# Finding a wanted density of states near the Fermi level among crystals of space group P3m1

Using LDA in Elk, the density of states near the Fermi level is calculated for candidates from a set of 9 crystals of space group P3m1, one after another, until one reaches 0.35 states/eV per atom within 0.01 states/eV per atom. All structures had first been relaxed using rev-vdW-DF2, and these calculations start from the relaxed geometries.

The following table gives the known mean atomic mass of every candidate.

| candidate | mean atomic mass (u) |
|---|---|
| ScInGe2Te5 | 104.78 |
| GeSn4C3 | 72.94 |
| TiWSe2S2 | 75.63 |
| PtMoTe3Se | 125.47 |
| TaMoTeSe3 | 106.90 |
| ZrPbAsN | 96.84 |
| VMoTe3Se | 101.44 |
| MoSnTe4 | 120.84 |
| Ti2SeS3 | 45.15 |

Earlier results for crystals of space group P3m1 show that those with a higher mean atomic mass mostly have a higher density of states near the Fermi level. This guides the choice of candidates.

The first candidate is TiWSe2S2, whose density of states near the Fermi level comes out as 0.27 states/eV per atom.

Since the result is below the target, a crystal with a higher mean atomic mass is chosen next. This is VMoTe3Se, whose mean atomic mass is 101.44 u, and its result is 0.43 states/eV per atom.

The last two results, joined by a straight line, indicate a mean atomic mass of about 88.53 u. The next candidate is therefore ZrPbAsN, whose mean atomic mass of 96.84 u is closest, and the calculation gives 0.42 states/eV per atom.

The search ended without a match. Judging from the results so far and the rule that guided the search, the sought crystal should have a mean atomic mass between 75.63 u and 96.84 u, but none of the untried candidates falls in that range. The closest result, 0.42 states/eV per atom, belonged to ZrPbAsN.